The question addressed here is which of 10 crystals of three elements reaches an elastic constant C11 of 360 GPa, allowing a deviation of 10 GPa. Candidates were calculated singly with MACE-MPA-0 in MACE.

The following table lists the volume per atom of each candidate, taken from earlier calculations.

\begin{tabular}{lrr}
\hline
candidate & structure & volume per atom (Å³) \\
\hline
Zr2SiN4 & spinel & 11.89 \\
ScSi4Sn3 & Pm-3m & 21.90 \\
Fe2Co21B6 & Fm-3m & 9.81 \\
AuPd2Sn & P4/mmm & 17.56 \\
Cu3AuSn4 & P-3m1 & 20.45 \\
In4CuAu & I422 & 21.72 \\
AlCo2Ag & P-6m2 & 13.38 \\
KTlI2 & P4/mmm & 40.26 \\
Cr3FeS8 & R-3 & 14.96 \\
Zr4MoN5 & R-3m & 11.92 \\
\hline
\end{tabular}

In earlier results for crystals of three elements, crystals with a larger volume per atom have mostly shown a lower elastic constant C11. This observation is used to choose among the candidates. The value obtained for AlCo2Ag, the starting candidate, is 226 GPa. The next candidate is Fe2Co21B6, selected for its smaller volume per atom of 9.81 Å³, since the previous value was too low. Its result is 357 GPa. This is the crystal that was looked for, and the search concludes after two runs.